This search goes through 8 crystals that contain phosphorus to find a maximum zone-centre phonon frequency without LO shift of 306.64 cm⁻¹ within 6.00 cm⁻¹. The calculations use r2SCAN+D3(BJ) in GPAW, one candidate at a time. We list the bulk modulus of the candidates in the table below. The values are taken from earlier calculations.

| candidate | structure | bulk modulus (GPa) |
|---|---|---|
| AlGaSbP | Pmm2 | 71.79 |
| InP | zinc blende | 71.01 |
| LiPSe2 | C2/m | 24.44 |
| GaBP2 | P-4m2 | 123.14 |
| GaP | wurtzite | 93.17 |
| PI3 | P6_3 | 7.90 |
| NaHgP | P6_3mc | 34.18 |
| AlGaInP3 | P3m1 | 84.18 |

We rely on a trend found in earlier results for crystals that contain phosphorus. A higher bulk modulus there mostly comes with a higher maximum zone-centre phonon frequency without LO shift. This trend informs which candidate to try.

The first calculation, for GaP, gives 386.05 cm⁻¹.

This result is too high, so the next candidate should have a lower bulk modulus. It is AlGaSbP, with a bulk modulus of 71.79 GPa, and gives 407.42 cm⁻¹.

The value for AlGaSbP went the wrong way. This shows that the bulk modulus is not the only factor. Since the value is too high, NaHgP is taken next for its lower bulk modulus of 34.18 GPa. The result is 232.79 cm⁻¹.

The result is below the target. A higher bulk modulus is chosen next: InP, with 71.01 GPa, which gives 301.42 cm⁻¹.

This value is within the tolerance. The search ends with this crystal, after four runs.